The question is at which pressure the density of HfSiO4 (P-42_1m) reaches 7.531 g/cm³, within 0.010 g/cm³. Calculations with PBEsol in GPAW 26.7.0 answer it. The set of accessible settings is limited to 0, 2.5, 5 and 10 GPa.

At 0 GPa, the first run gives 7.380 g/cm³. The last result was too low. It follows from physics that pressure raises the density. The search accordingly proceeds to 5 GPa. The run gives 7.529 g/cm³. This matches the target of 7.531 g/cm³ closely enough. The search ends.